Adjustment of the mean nearest-neighbour distance of LaAlO3 (cubic perovskite) by variation of the biaxial strain in the (001) plane

For LaAlO3 (cubic perovskite), the biaxial strain in the (001) plane is to be found at which the mean nearest-neighbour distance comes to 2.035 Å, with a tolerance of 0.002 Å. The runs are done with PBE in Quantum ESPRESSO. Only the settings -2, -1, 0, +1 and +2 % can be used for the runs.

A starting run at +2 % yields 2.070 Å. Because stretching a crystal usually moves its atoms apart, a value that is too high indicates on which side the next setting should lie. The setting +1 % was taken and yielded 2.067 Å. The search is continued in the same direction, to 0 %. This gives 2.064 Å. The value moved toward the target without reaching it. Going further, to −1 %, gives 2.050 Å. About −2.1 % is obtained as a linear estimate from the last two runs. −2 % is the nearest setting available, and 2.036 Å is found there. This result is accepted, as it falls within the tolerance of the target. The search required five runs.